## Finding the biaxial strain in the (001) plane that gives Zr3Se2S4 (P-1) the wanted density

I searched for the biaxial strain in the (001) plane that gave Zr3Se2S4 (P-1) a density of 4.529 g/cm³ within 0.005 g/cm³, calculating each setting with PBE+D3(BJ) in GPAW. The calculations could only be run at -0.5, 0, +0.5 and +1 %.

My first run was at 0 %. It gave 4.565 g/cm³. The result so far was too high, and stretching a crystal usually lowers its density. That pointed to +0.5 % as the next setting, which gave 4.529 g/cm³. The result was within the tolerance, which ended the search after two runs.